The transverse strain of BaSrTi2O6 (P4/mmm) as a function of strain along [100] under uniaxial stress

This brief looks for the strain along [100] under uniaxial stress at which BaSrTi2O6 (P4/mmm) has a transverse strain of 0.437 %, to within 0.060 %. The calculations use RPBE and are run with SIESTA. For reference, the available settings are -2.4, -1.2, +1.2 and +2.4 %, and no others.

A first run is made at +1.2 %. The result is −0.260 %. It is known that a crystal that is stretched in one direction usually shrinks across it. With the current value too low, the next setting to try is −2.4 %, which yields 0.548 %.

Between −2.4 % and +1.2 % the value passes the target, so −1.2 % is tried next and gives 0.263 %. Between −2.4 % and −1.2 %, two adjacent settings, the result passes the target of 0.437 % without landing within the tolerance. The nearer one is −2.4 %, which gives 0.548 %. A linear estimate places the target at about −1.9 %.

For reference, the runs above are collected below in the order they were made.

| strain (%) | transverse strain (%) |
|---|---|
| 1.2 | −0.260 |
| −2.4 | 0.548 |
| −1.2 | 0.263 |